## Mean nearest-neighbour distance of TiCoGe (P-62m) as a function of pressure

The target is a mean nearest-neighbour distance of 2.447 Å for TiCoGe (P-62m), within 0.002 Å. To find the pressure that gives it, runs with PET-OMat-S in UPET were made. Calculations can only be run at 0, 2.5, 5 and 10 GPa.

At 0 GPa, the first run gives 2.469 Å. Because pressure usually brings the atoms closer together, a value that is too high calls for a move toward 5 GPa. The run there gives 2.446 Å. With this, the search is complete after two runs. By interpolation, the value of exactly 2.447 Å corresponds to about 4.78 GPa.